The aim was a band gap of 4.433 eV for CaTi2O5 (Pmmn), with a tolerance of 0.090 eV, reached by varying the pressure. All runs were done in VASP at the HSE06 level. Before these calculations, all structures had been relaxed with PBE. Runs were available for 0, 5, 10 and 15 GPa, and only for these.

Starting at 0 GPa, the calculation returned 4.700 eV. Next came 10 GPa, which gave 4.210 eV. It was chosen because the first run, made at an extreme setting, had given a value that was too high, leaving settings on one side only. The straight line through the last two points crossed the target at about 5.4 GPa. At 5 GPa, the nearest setting, the result was 4.646 eV. The search ended without a setting within the tolerance. Settings 5 GPa and 10 GPa, which were neighbours, gave results on either side of 4.433 eV. 5 GPa came closest with 4.646 eV. Linear interpolation between them placed the target at about 7.4 GPa.